Among 11 crystals that contain gallium, one is sought whose Young's modulus equals 108.7 GPa to within 7.0 GPa. Candidates are calculated in turn with PBE, using VASP 6.6.1. Previous calculations have established the formation energy of all candidates. The values are collected in the table that follows.

```
candidate           formation energy (eV/atom)
AlGaAg2O4 (P-3m1)                        -1.60
GaInB2N4 (P-42m)                         -0.16
Ga2InP3 (P6_3mc)                         -0.32
Ga4AsP3 (P-43m)                          -0.40
Al2GaInSb4 (P-42m)                       -0.14
Al2GaInN4 (P-4m2)                        -0.74
Ga5SbP4 (Imm2)                           -0.33
Al2GaIn2Sb5 (R3m)                        -0.13
Al2GaSb2As (P3m1)                        -0.23
Ga2In2SbP3 (Cmm2)                        -0.21
LaGaO3 (R-3c)                            -2.68
```

Within crystals that contain gallium, earlier calculations show that a lower Young's modulus mostly accompanies a higher formation energy. Candidates are chosen with this in mind.

1. Al2GaInN4 is calculated first and gives 232.9 GPa.
2. Since the value is too high, Al2GaIn2Sb5 is calculated next, its formation energy (-0.13 eV/atom) being higher. The result is 56.9 GPa.
3. On a linear estimate from the two most recent results, the target corresponds to a formation energy near -0.31 eV/atom. The closest remaining candidate is Ga2InP3, at -0.32 eV/atom. Its result is 103.2 GPa.

This value agrees with the target of 108.7 GPa within the tolerance, so this crystal is the one sought.